At which share of Al replaced by Ga does the mean nearest-neighbour distance of AlInO3 (R3c) come to 1.9983 Å, within 0.0020 Å? This is answered by PBE calculations carried out in the unnamed plane-wave code. The settings available for runs are limited to 0, 25, 50, 75 and 100 %.

A first run is made at 75 %, giving 1.9862 Å. The value is too low. To find which way to go, a run at 25 % is made, giving 1.9626 Å. The step was in the wrong direction. At 100 %, on the opposite side, 1.9975 Å is obtained. With this, 1.9983 Å is matched within the tolerance after three runs, and the search is closed.

All runs described above are listed below in the order in which they were made.

\begin{tabular}{lr}
\hline
share replaced (\%) & mean nearest-neighbour distance (Å) \\
\hline
75 & 1.9862 \\
25 & 1.9626 \\
100 & 1.9975 \\
\hline
\end{tabular}